At which biaxial strain in the (001) plane does the volume per atom of Al2CoNi (Pm) reach 12.02 Å³? We allow a tolerance of 0.03 Å³ and find the answer with PBEsol calculations in VASP 6.6.1. To answer this, we work with a short list of settings: -1.6, -0.8, 0, +0.8 and +1.6 %. No other settings can be used for the runs.

The search starts at -0.8 %, where the result is 11.88 Å³. Let us use what we know from physics. The current value is too low, and stretching a crystal usually gives it more volume. That points us toward +0.8 %, and the calculation gives 12.16 Å³. A linear estimate from the last two runs puts the target at about 0.00 %. The nearest setting we can use is 0 %, which gives 12.02 Å³. Because this is within the tolerance, the search is finished after three runs.